# CaC2 (I4/mmm): finding the biaxial strain in the (001) plane that gives the wanted volume per atom

At which biaxial strain in the (001) plane does the volume per atom of CaC2 (I4/mmm) come to 16.82 Å³, within 0.07 Å³? We run PBEsol calculations in VASP 6.6.1 to find out. At present the workflow accepts just the settings 0, +1.5, +3 and +4.5 %.

At 0 %, the first calculation yields 15.47 Å³. The last run leaves the value too low. It is known that stretching a crystal usually gives it more volume. Accordingly, the next run takes +1.5 %, giving 15.91 Å³. By a linear estimate, the target lies at about +4.6 %. The run at +4.5 %, the nearest available setting, gives 16.79 Å³. That meets the tolerance, and the search for 16.82 Å³ ends here.